**Effective electron mass of La2TaNbO8 (P2) as a function of strain along [001] under uniaxial stress**

This section searches for the strain along [001] under uniaxial stress that gives La2TaNbO8 (P2) an effective electron mass of 2.310 mₑ, with a tolerance of 0.005 mₑ. All runs use PBEsol, as implemented in CP2K 2026.2. Calculations are available only at -1, -0.5, 0, +0.5 and +1 %.

The search begins at +1 %, with a result of 2.376 mₑ. With the extreme setting already giving too high a value, only settings in one direction are left to test. Next is 0 %, with a result of 2.308 mₑ. The target value 2.310 mₑ is reached within the tolerance, which ends the search.